The aim is to find, among 10 crystals of space group I-4, a crystal whose band gap is 4.26 eV to within 0.20 eV. Each candidate is calculated in turn with PBE using CP2K. Before these calculations, all structures had been relaxed with PBEsol.

Each candidate comes with a known mean atomic mass, listed here.

\begin{tabular}{lr}
\hline
candidate & mean atomic mass (u) \\
\hline
NiCu2SnSe4 & 77.55 \\
Zr2SiGeO8 & 34.26 \\
LiIn2AgSe4 & 82.54 \\
LiCrPO4 & 21.99 \\
LaScAlInO6 & 42.17 \\
Si5GeN8 & 23.22 \\
BaCaW2O8 & 56.09 \\
LiIn2AuSe4 & 93.68 \\
BaCaMo2O8 & 41.44 \\
LiIn2CuSe4 & 77.00 \\
\hline
\end{tabular}

In earlier results for crystals of space group I-4, those with a higher mean atomic mass have mostly had a smaller band gap, and this guides the choice here.

Starting with LiIn2AuSe4, the calculation gives 0.34 eV. The result is too low, so a crystal whose mean atomic mass is lower comes next. That is Zr2SiGeO8 (34.26 u), which gives 4.12 eV. This crystal fits the requirement, so no further candidates need to be checked.